Which strain along [110] under uniaxial stress brings the mean nearest-neighbour distance of NaLiB2O4 (I-4) to 1.6475 Å, within 0.0005 Å? Calculations with PET-OMat-S, carried out in UPET, settle this. The available runs are limited to -3.6, -2.4, -1.2 and 0 %.

The search starts at 0 %, where the value is 1.6550 Å.

The current value is too high. Since stretching a crystal usually moves its atoms apart, the setting should move accordingly. The next run uses -2.4 %. Its value is 1.6489 Å.

The target is still ahead. The next setting, -3.6 %, gives 1.6464 Å.

The results for -3.6 % and -2.4 % enclose the target of 1.6475 Å. These two settings are adjacent among those available. Neither is close enough to the target. The better of the pair is -3.6 %, at 1.6464 Å. A straight line through both results crosses the target at roughly -3.1 %.